The search here runs through 11 crystals with the half-Heusler structure, looking for a minimum optical phonon frequency of 163.5 cm⁻¹ within 5.0 cm⁻¹. Each candidate is calculated in turn with PBE, using VASP. For every candidate, the bulk modulus is known from previous calculations:

| candidate | bulk modulus (GPa) |
|---|---|
| GaCuSi | 85 |
| NiMoSi | 178 |
| AlInPd | 92 |
| PdPtSi | 184 |
| MgCuSn | 64 |
| VRuSi | 184 |
| ScPdSb | 99 |
| ZrCoP | 167 |
| YInPd | 73 |
| CoPdSi | 173 |
| VFeSb | 161 |

For crystals with the half-Heusler structure, earlier calculations suggest that the minimum optical phonon frequency is mostly higher when the bulk modulus is higher. The choice of candidates follows that trend. First up is VRuSi, with a result of 199.6 cm⁻¹. Too high, then. Next is VFeSb, whose bulk modulus of 161 GPa is lower, and it yields 212.9 cm⁻¹. The result for VFeSb moved away from the target, against the rule of thumb, so bulk modulus is not all that counts. The search goes on. Since the value is above the target, AlInPd follows, its bulk modulus of 92 GPa being lower. It returns 163.7 cm⁻¹. That matches the target of 163.5 cm⁻¹, so this crystal is the one sought.